Problem: find one of 12 films that contain gallium with an ionisation energy of 5.864 eV, allowing 0.100 eV. Calculations use HSE06@PBE in GPAW, one candidate at a time. These calculations start from structures relaxed with PBEsol. For each candidate, the band gap from earlier calculations is:

| candidate | crystal structure | film | band gap (eV) |
|---|---|---|---|
| BaGa2As2(010) | P2_1/c | 9.9 Å | 1.17 |
| Al2Ga4BiSbP4(11-20) | – | 8 Å, Bi at the surface | 1.41 |
| AlGaIn2P4(010) | Cm | 10.0 Å | 2.08 |
| AlGaInN3(11-20) | P3m1 | 8.1 Å | 2.03 |
| Ga5InAs6(10-10) | P31m | 12.1 Å | 1.78 |
| GaAlAs2(11-20) | R3m | 4.0 Å | 2.39 |
| GaAl3N4(010) | Cm | 6.3 Å | 3.83 |
| AlGa2N3(11-20) | P3m1 | 6.3 Å | 3.17 |
| GaInS3(010) | Cc | 6.7 Å | 2.67 |
| GaCl2(001) | Pnna | 14.2 Å | 4.73 |
| Ga2AsP(110) | I-42d | 5.9 Å | 0.86 |
| Ga2O3(0001) | R-3c | 13.4 Å | 4.53 |

The choice is guided by a trend seen in earlier results for films that contain gallium: a larger band gap mostly comes with a higher ionisation energy.

For Al2Ga4BiSbP4(11-20), the first candidate, the calculation gives 5.128 eV. The result is below target, so a larger band gap is called for. AlGaIn2P4(010) has 2.08 eV and comes out at 5.784 eV. The condition is satisfied, and the search is complete after two runs.